We run UPET with PET-OMat-S at several values of the share of N replaced by P until the lattice parameter a of GaN (zinc blende) lies within 0.050 Å of 4.642 Å. The setup permits runs at 0, 25, 50, 75 and 100 %. No intermediate or further settings enter the calculation.

At 0 %, the first calculation yields 4.548 Å. With the first setting at the edge of the range and its value too low, the search has only one direction to go. It proceeds to 50 %, which gives 5.036 Å. The runs at 0 % and 50 % enclose the target. We place the next run at 25 % and get 4.801 Å. No setting meets the tolerance. The results for 0 % and 25 %, which are neighbours, bracket the target of 4.642 Å. We report 0 %, with 4.548 Å, as the closest, and linear interpolation places the target near 9 %.